Question: at what pressure is the minimum direct gap of Ba2SrSi6N2O12 (P3) equal to 5.145 eV, within 0.020 eV? Method: PBE calculations with CP2K. All structures had first been relaxed with a separate method, r2SCAN. Only the settings 0, 3, 6 and 12 GPa are available for runs.

The first run, at 0 GPa, gives 5.017 eV. The first result, taken at an end of the range, was too low. That leaves settings on one side only, so we go on with 6 GPa, which yields 5.263 eV. From the last two runs, a linear estimate puts the target at about 3.1 GPa. At 3 GPa, the nearest available setting, the result is 5.155 eV. That is close enough to 5.145 eV, so we stop.